### Matching a prescribed band gap within a set of crystals that contain yttrium

Which of 11 crystals that contain yttrium has a band gap of 1.83 eV, within 0.20 eV, is settled here by calculating the candidates one after another with PBE0@PBE in GPAW 26.7.0. Relaxed structures were taken from a prior step with PBEsol. For all candidates, the known mean atomic mass is given in the following table.

\begin{tabular}{lrr}
\hline
candidate & structure & mean atomic mass (u) \\
\hline
LaYTa2O8 & P2 & 60 \\
LaYAl2O6 & R-3 & 38 \\
YAlO3 & P6\_3/mmc & 33 \\
Y3AlN4 & Cmmm & 44 \\
Y3AlO6 & Cm & 39 \\
Y2GaBN4 & P3m1 & 39 \\
YAlSe3 & R32 & 71 \\
CsKY2Cd2N4 & I-42m & 63 \\
Y3Ga3In2N8 & Cm & 51 \\
KYHf2Se6 & Amm2 & 96 \\
Y2InN3 & I4/mmm & 56 \\
\hline
\end{tabular}

Earlier results for crystals that contain yttrium show that those with a higher mean atomic mass mostly have a smaller band gap. This guides the choice among the candidates.

First, LaYTa2O8 is calculated, giving a band gap of 6.58 eV. With the value too high, KYHf2Se6 follows, having a higher mean atomic mass of 96 u. It gives 1.70 eV. Since the result is close enough to the target of 1.83 eV, this is the crystal sought, found after two runs.